At which biaxial strain in the (10-10) plane does the mean nearest-neighbour distance of CdS (wurtzite) come to 2.5292 Å, within 0.0010 Å? This is answered by Stillinger-Weber calculations carried out in LAMMPS 22 Jul 2025. Only -1, 0, +1 and +2 % are supported as settings for new runs.

A first run is made at 0 %, giving 2.5266 Å.

It is known that stretching a crystal usually moves its atoms apart. With the current value too low, +1 % was therefore chosen next, and 2.5292 Å was obtained.

Since the target is reached within the tolerance, the search is complete.